Finding the biaxial strain in the (001) plane that gives K3ZnH5 (I4/mcm) a desired in-plane stress

We want to find the biaxial strain in the (001) plane at which K3ZnH5 (I4/mcm) has an in-plane stress of -0.233 GPa, to within 0.050 GPa, using PBEsol calculations in GPAW 26.7.0. Calculations are available only at the following settings: -1.5, -0.75, +0.75 and +1.5 %.

Starting at +1.5 %, the result is 0.467 GPa. With the result too high, we can rely on a simple physical fact: more stretching needs more tensile stress. The setting that this suggests next is +0.75 %, and it gives 0.240 GPa.

The last two runs, joined by a straight line, suggest about -0.81 %. We therefore try -0.75 %, the nearest available setting, which gives -0.255 GPa. That is close enough to the target of -0.233 GPa, and the search stops.